The goal is a density of 4.22 g/cm³ for Si3Ge4Sn (Amm2), within 0.10 g/cm³. We vary the share of Si replaced by Pb and calculate with PBE in GPAW 26.7.0. Calculations are available only at 0, 33.3, 66.7 and 100 %.

The first run, at 100 %, gives 6.62 g/cm³. The search began at an end of the available settings. That result exceeds the target. The next candidate is 66.7 %, on the only side left. It yields 6.04 g/cm³. Still short of the target. A run further on, at 33.3 %, yields 5.27 g/cm³. The change was in the right direction but too small. We go further, to 0 %, and obtain 4.29 g/cm³. This is within the tolerance of the target, so the search stops.